The question here is at which share of Ga replaced by In the density of AlGa3AsP3 (R3m) comes within 0.020 g/cm³ of 4.246 g/cm³. I answered it with SevenNet-l3i5 calculations in SevenNet. Calculations are possible at 0, 33.3, 66.7, 83.3 and 100 % only, and at no other setting.

At 33.3 %, the first run gives 4.100 g/cm³.

The value is too low. With a single run the direction is not yet clear, so I tried 66.7 % next, which gives 4.245 g/cm³. With 4.245 g/cm³ at 66.7 %, the target is met after two runs.